The aim is to find the biaxial strain in the (001) plane at which Al4SnO8 (C2/m) has a band gap of 3.396 eV, within 0.010 eV. Each run is a PBEsol calculation in VASP. The choice of setting is restricted to -1.5, -0.75, 0, +0.75 and +1.5 %.

The first run, at +0.75 %, gives 3.457 eV. Since one run cannot show the direction, and the value is above the target, the next run is at 0 %. It yields 3.517 eV.

The last two results, joined by a straight line, reach the target at about +1.51 %. At +1.5 %, the nearest available setting, the result is 3.392 eV. At +1.5 %, the result is 3.392 eV, which meets the target of 3.396 eV. This took three runs.